**Finding the right biaxial strain in the (001) plane for a chosen volume per atom in Hg6Te3SeS2 (Cm)**

The aim is to find the biaxial strain in the (001) plane that gives Hg6Te3SeS2 (Cm) a volume per atom of 29.078 Å³, within 0.050 Å³. This is worked out with a series of calculations using LDA in VASP 6.6.1. Only -2, -1, 0, +1 and +2 % are available as settings for the runs.

To begin with, a run at 0 % gives 29.541 Å³.

The value so far is too high. Since stretching a crystal usually gives it more volume, the next setting to try is -2 %, which gives 29.054 Å³.

That is close enough, and the search ends.

An interpolation between the runs suggests that exactly 29.078 Å³ would come at about -1.90 %.